The task is to find the biaxial strain in the (0001) plane at which Al (P6_3/mmc) has a Fermi velocity of 12.729 ×10⁵ m/s, within 0.020 ×10⁵ m/s. The calculations are carried out with PBEsol in VASP 6.6.1. Calculations can only be run at the following settings: 0, +1, +2 and +3 %.

The first calculation is made at 0 % and gives 13.041 ×10⁵ m/s. At the extreme setting the value is too high. With no setting further out to try, the search has to continue on the opposite side, and +1 % is the next candidate. Its result is 12.937 ×10⁵ m/s. A straight line through the last two runs reaches the target at about +3.0 %. The nearest available setting is +3 %, which gives 12.724 ×10⁵ m/s. That is within the tolerance, so the search finishes after three runs.